Searching crystals that contain scandium for a given minimum direct gap

Which of these 12 crystals that contain scandium has a minimum direct gap of 4.9 eV, within 0.1 eV? We'll check them one by one, using rSCAN in VASP.

Here is what earlier calculations give for the formation energy of each candidate.

| candidate | structure | formation energy (eV/atom) |
|---|---|---|
| Sr2ScNbO6 | P4/mmm | −3.3328 |
| ScTaO4 | Cmmm | −3.4775 |
| ScN | rock salt | −2.2267 |
| La2ScAlO6 | R-3 | −3.7785 |
| ScTa2AlO8 | P2 | −3.3737 |
| LaScO3 | P3m1 | −3.6642 |
| YSc2InN4 | Pmm2 | −1.5537 |
| ScAlN2 | P4/mmm | −1.6682 |
| YSc6InN8 | C2/m | −1.8688 |
| ScInN2 | P-4m2 | −0.9944 |
| YSc3In2N6 | Amm2 | −1.3667 |
| Sr2ScNbO6 | Pmm2 | −3.4043 |

In crystals that contain scandium, earlier results link the two the other way round. A higher formation energy mostly means a smaller minimum direct gap. We let that steer the choice. Let's begin with LaScO3. We get 4.2 eV. Below target. Next is La2ScAlO6, whose formation energy is lower, at −3.7785 eV/atom. We get 4.9 eV. So this is the crystal we were looking for.